We search 13 crystals that contain thallium for an elastic constant C12 of 66 GPa, allowing 4 GPa. One candidate at a time is calculated with PET-OMat-S in UPET.

Previous calculations supply the formation energy for all candidates. They are collected in the following table.

| candidate | formation energy (eV/atom) |
|---|---|
| Y3V3Tl2C2 (P-4m2) | -0.10 |
| LaMgTl (P-62m) | -0.38 |
| TlIr2Ge2 (P-3m1) | 0.09 |
| GaTlAsP (P3m1) | -0.03 |
| Tl2GeTe (I-42d) | 0.05 |
| ScTlTe2 (R-3m) | -0.94 |
| Mn2GaTlCo4 (R-3m) | 0.05 |
| ZrTlCuN2 (P-4m2) | -0.35 |
| GaTlFe2Co4 (R-3m) | 0.08 |
| MgScTlAg (F-43m) | -0.25 |
| MgTiTlAg (F-43m) | 0.06 |
| Hf4Tl3 (P6/mmm) | 0.20 |
| LaTl3 (Cu3Au type) | -0.38 |

Earlier results hold a useful trend for crystals that contain thallium. Their elastic constants C12 mostly rise with their formation energies, so a higher formation energy points to a higher elastic constant C12, and this guides the choice.

1. First comes LaTl3, whose elastic constant C12 is 35 GPa.
2. The result is too low. With a higher formation energy of -0.10 eV/atom, Y3V3Tl2C2 is next and gives 35 GPa.
3. The value falls short of the target. A crystal with a higher formation energy is next, Hf4Tl3 with 0.20 eV/atom, and it gives 70 GPa.

The match is within the tolerance, so the search over crystals is complete.